Target: a band gap of 4.563 eV for ScPO4 (I4_1/amd), within 0.008 eV, reached by adjusting the biaxial strain in the (001) plane. Method: PBE, in VASP. Calculations are available only at the following settings: -1, 0, +1 and +2 %.

Run 1 is made at 0 %. It gives 4.516 eV. The result falls short of the target. With only one run the direction is unclear, so +2 % is tried as a second point and gives 4.408 eV.

The last two runs, joined by a straight line, point to roughly -0.9 %. The closest setting that can be used is -1 %, and it yields 4.566 eV. This value satisfies the tolerance, so the protocol stops at this point.

Each run mentioned above appears once in the table below, in the order of execution.

| strain (%) | band gap (eV) |
|---|---|
| 0 | 4.516 |
| 2 | 4.408 |
| -1 | 4.566 |